**Target lattice parameter a for Ge (diamond): search over share of Ge replaced by Si**

At which share of Ge replaced by Si does the lattice parameter a of Ge (diamond) reach 5.50 Å, within 0.01 Å? We answer this with PET-OMat-S calculations in UPET. Only the settings 0, 37.5, 62.5, 87.5 and 100 % can be computed, and the search is restricted to them.

At 0 %, the first result is 5.77 Å.
Run one was made at the edge of the available settings. Its value was too high, which leaves settings on one side only. Setting 37.5 % comes next and gives 5.64 Å.
A linear estimate from the last two runs puts the target near 78 %. We run at 87.5 %, the closest available setting, and obtain 5.50 Å.
With this, the target is met and the search is complete.

All runs so far are collected below in the order they were carried out.

| share replaced (%) | a (Å) |
|---|---|
| 0 | 5.77 |
| 37.5 | 5.64 |
| 87.5 | 5.50 |